A search over pressure for the wanted lattice parameter a of PtRuS4 (Cmmm)

Which pressure brings the lattice parameter a of PtRuS4 (Cmmm) to 7.590 Å? We accept anything within 0.010 Å. To find out, we run PET-OMat-S in UPET. Nothing between the listed points is computed. The available settings are 0, 3, 6 and 9 GPa.

First try: 9 GPa. That gives 7.453 Å.

Right now we are too low. From physics, pressure usually shortens the lattice parameters. So the next run should use 6 GPa. That run gives 7.517 Å.

The last two runs define a straight line. That line reaches the target around 2.6 GPa. So we go to 3 GPa, which gives 7.589 Å.

That result falls inside the tolerance. The search ends here, with three runs in total.

Every run described above is in the next table. The rows follow the order of the runs.

<table>
<tr><th>pressure (GPa)</th><th>a (Å)</th></tr>
<tr><td>9</td><td>7.453</td></tr>
<tr><td>6</td><td>7.517</td></tr>
<tr><td>3</td><td>7.589</td></tr>
</table>